The biaxial strain in the (001) plane at which the volume per atom of RbAlCuN2 (P-4m2) reaches 17.246 Å³ within 0.020 Å³ is sought. It is determined by PET-OMat-S calculations with UPET. Results can be obtained at 0, +0.5, +1 and +1.5 % and at no intermediate or additional settings.

Starting at 0 %, the result is 17.002 Å³. It is known that stretching a crystal usually gives it more volume. With the current value too low, +0.5 % was therefore chosen next, and 17.126 Å³ was obtained.

A straight line through the last two runs reaches the target at about +0.98 %. The nearest available setting is +1 %, which gives 17.252 Å³. This is within the tolerance, and the search ends.